# Controlling the band gap of BN (P-6m2) with the share of B replaced by Al: a worked exercise

The task is to find the share of B replaced by Al that brings the band gap of BN (P-6m2) to 3.65 eV, within 0.06 eV. Each run is a calculation with r2SCAN+rVV10 in VASP. Only the settings 0, 33.3, 50, 83.3 and 100 % are available for the calculations.

Start with a run at 33.3 %. This gives 3.77 eV.
That is too high. A single point does not show the trend. A run at 50 % gives 3.61 eV.
That is close enough to 3.65 eV. No further run is needed.
A finer estimate by interpolation puts exactly 3.65 eV at about 45.8 %.